VASP calculations with r2SCAN guide the search. The target is a band gap of 0.22 eV for Si3Ge4Sn (Pmm2), within 0.02 eV. We vary the biaxial strain in the (001) plane. We restrict the search to the settings we can compute, which are -4.5, -3, -1.5 and 0 %.

Run one uses 0 % and yields 0.47 eV. The first run used a setting at one end of the range and gave a value that is too high. Only settings on one side remain. The next run therefore uses −3 %, which gives 0.23 eV. This lies within the tolerance of the target, so the search ends.